Among 16 crystals of space group Cmmm, we search for one whose density equals 5.60 g/cm³ to within 0.20 g/cm³. Each candidate is calculated in turn with PBE in VASP. The following table gives the mean atomic mass, already available for all candidates.

```
candidate  mean atomic mass (u)
La2YTaO7                   60.0
SiPb3O8                    64.8
Fe9Pt2Ge                   80.4
BaNaAl8                    37.6
TiMo                       71.9
Si3SnO8                    27.6
Lu2YAl3O9                  44.3
TiSnO4                     38.4
AlIn3N4                    53.4
HfSiN                      73.5
MgSc2V2Cd                  54.8
ScAlGaN3                   30.6
Mg3SnO4                    32.0
Ti2CN                      30.4
ZrTiO4                     33.8
Ba4BiSb                   146.7
```

For crystals of space group Cmmm, earlier results indicate that the density is mostly higher where the mean atomic mass is higher. This relation helps in choosing which candidate to try. We begin with Mg3SnO4, for which the calculation gives 4.57 g/cm³. That falls short of the target, which points to a higher mean atomic mass. The next candidate is Lu2YAl3O9 (44.3 u), and it yields 7.32 g/cm³. A straight line through the last two results puts the target at a mean atomic mass of about 36.6 u. Among the remaining candidates, BaNaAl8 comes nearest, at 37.6 u, and it gives 2.76 g/cm³. Being below the target, this result leads us to TiSnO4, which has a higher mean atomic mass of 38.4 u. The calculation returns 5.48 g/cm³. The value for TiSnO4, 5.48 g/cm³, lies close enough to 5.60 g/cm³, which concludes the search after four runs.